We search 16 zinc-doped crystals that contain titanium for one with a change in volume per atom of -0.502 %, allowing 0.050 % either way. Each candidate is calculated on its own, with PET-OMat-S in UPET.

The table below lists the distance to the site's neighbours for each candidate, taken from earlier calculations.

| candidate | crystal structure | defect | mean distance to neighbours (Å) |
|---|---|---|---|
| Ti3In | P6_3/mmc | Zn-doped, cell of 24 atoms | 2.899 |
| TiNbAl6 | C2/m | Zn-doped, cell of 24 atoms | 2.815 |
| Ti2VPt | Heusler | Zn-doped, cell of 32 atoms | 2.697 |
| TiTaAl2 | C2/m | Zn-doped, cell of 36 atoms | 2.853 |
| TiAlCu2 | Heusler | Zn-doped, cell of 32 atoms | 2.613 |
| Ti2MnOs | Heusler | Zn-doped, cell of 32 atoms | 2.701 |
| TiPt6Si2 | P-6 | Zn-doped, cell of 27 atoms | 2.691 |
| Ti | hcp | Zn-doped, cell of 36 atoms | 2.888 |
| Ti2SiGe | Pmmm | Zn-doped, cell of 32 atoms | 2.806 |
| TiNbAl2Ru4 | P4/mmm | Zn-doped, cell of 32 atoms | 2.668 |
| TiTaNbAl9 | Fmm2 | Zn-doped, cell of 36 atoms | 2.827 |
| TiPt3Si4 | Pm | Zn-doped, cell of 32 atoms | 2.689 |
| TiCoMo | Ima2 | Zn-doped, cell of 24 atoms | 2.575 |
| Ti3Al | P6_3/mmc | Zn-doped, cell of 24 atoms | 2.862 |
| Ti3IrSi4 | Pm | Zn-doped, cell of 32 atoms | 2.605 |
| SrTiO3 | cubic perovskite | Zn-doped, cell of 40 atoms | 2.043 |

To choose well, we use what earlier results show for zinc-doped crystals that contain titanium, namely that a larger distance to the site's neighbours mostly comes with a smaller change in volume per atom.

For Zn-doped TiTaNbAl9, the first one we try, the change in volume per atom is 0.062 %.

Too high. So we look for a larger distance to the site's neighbours and choose Zn-doped Ti3In, at 2.899 Å. Its result is -1.616 %.

Following a straight line through the two latest results, we want a distance to the site's neighbours near 2.851 Å. Zn-doped TiTaAl2, with 2.853 Å, is the closest one left. It gives -0.191 %.

The value is above the target. We move to a larger distance to the site's neighbours and pick Zn-doped Ti, with 2.888 Å, which gives -0.477 %.

We have found our crystal, so the search is finished.